This section concerns the biaxial strain in the (010) plane needed for the maximum atomic spin moment of Fe3RuW2 (Ama2) to reach 1.25 μB, within a tolerance of 0.01 μB. I ran PBEsol calculations in GPAW at successive settings. Calculations can be carried out only at the following settings: -1, -0.5, 0 and +0.5 %.

I started the search at −1 %, which gave 1.17 μB. My first run, at an end of the range of settings, fell short of the target. With every remaining setting on one side of it, I continued with −0.5 % and obtained 1.19 μB. I continued in the same direction to 0 %, as the last step had not gone far enough. This yielded 1.22 μB. The last two runs, joined by a straight line, point to about +0.50 %. At +0.5 %, the closest available setting, I obtained 1.25 μB. This is close enough to 1.25 μB to fall within the tolerance, so no further runs were needed.